At what biaxial strain in its plane does the film height of PtS2 (single layer) come to 2.45 Å, within 0.01 Å? To answer this, we carried out GFN1-xTB calculations with tblite 0.8.0. Only the settings 0, +1.2, +2.4 and +4.8 % are accessible in these calculations.

Starting at 0 %, we obtain 2.51 Å.

Because the first run was made at an extreme setting and its value came out too high, the search can move in one direction only. With +1.2 %, the result is 2.45 Å. This is within the tolerance of the target, and the search ends here.